To find which of 10 crystals that contain calcium reaches a band gap of 2.4 eV within 0.1 eV, candidates are calculated in turn with r2SCAN in GPAW 26.7.0.

For each candidate, the formation energy has been computed before. The following table lists these values.

| candidate | structure | formation energy (eV/atom) |
|---|---|---|
| CaTe2 | Pa-3 | -1.21 |
| CaC2 | C2/c | -0.21 |
| BaCaZr2O6 | Fm-3m | -3.50 |
| BaCaPd4P4 | I4/mmm | -0.81 |
| CaSnPb2 | P4/mmm | -0.39 |
| Ca3SeS2 | P-6m2 | -2.34 |
| SrCa2AsBr3 | P4/mmm | -2.13 |
| CaIr2As2 | I4/mmm | -0.63 |
| Sr7CaIn2Bi2 | Fmm2 | -0.63 |
| Ca2PF | P-3m1 | -2.03 |

Previous work on crystals that contain calcium indicates that a higher formation energy usually accompanies a smaller band gap. This relation helps decide which candidate to try next.

The search starts with BaCaPd4P4. Its calculated band gap is 0.0 eV.

The value is below the target. The next candidate therefore has a lower formation energy: Ca3SeS2, at -2.34 eV/atom, gives 2.3 eV.

Its result matches the target of 2.4 eV within the tolerance, so the search stops after two runs with this crystal.